**A target formation energy among crystals of space group Cmcm that contain oxygen**

A formation energy of −2.75 eV/atom, to within 0.03 eV/atom, is wanted from among 11 crystals of space group Cmcm that contain oxygen. The formation energy is worked out in VASP 6.6.1 with HSE06, one crystal at a time.

Each candidate's mean atomic mass is known beforehand. The values are as follows.

```
candidate  mean atomic mass (u)
MgSiO3                    20.08
BaZnO2                    58.68
MgVO3                     24.65
SrNiO2                    44.58
CaNiO2                    32.69
MgSnO3                    38.20
BaNiO2                    57.01
NiMoO4                    36.44
NiPbO2                    74.47
MgGeO3                    28.99
SrO2                      39.87
```

Among crystals of space group Cmcm that contain oxygen, a higher mean atomic mass has mostly gone with a higher formation energy in earlier results. The search uses this as a guide, within crystals of space group Cmcm that contain oxygen.

For SrNiO2, the first candidate, the formation energy is −2.08 eV/atom. Too high. The next candidate should have a lower mean atomic mass, so MgSiO3 (20.08 u) is tried. It gives −2.73 eV/atom. MgSiO3 gives −2.73 eV/atom, close enough to −2.75 eV/atom, after two runs in all.